The question is at which biaxial strain in the (001) plane the mean nearest-neighbour distance of MgTi2O4 (spinel) comes to 1.992 Å to within 0.001 Å. It is answered by calculations with PBE in SIESTA 5.4.2. Only the settings -2.4, -1.6, -0.8 and 0 % are available for the calculations.

First setting: −0.8 %. Result: 2.000 Å.
At this stage the result is too high, and stretching a crystal usually moves its atoms apart. Setting −1.6 % is therefore run next. It gives 1.995 Å.
Estimate (straight line through the last two runs): about −2.08 %. Next run at −2.4 %, nearest available. Result: 1.990 Å.
Settings −2.4 % and −1.6 % are neighbours, and the target of 1.992 Å lies between their results. Neither result is acceptable. The closest is that for −2.4 %, namely 1.990 Å, and linear interpolation between the two suggests the target would be met at about −2.08 %.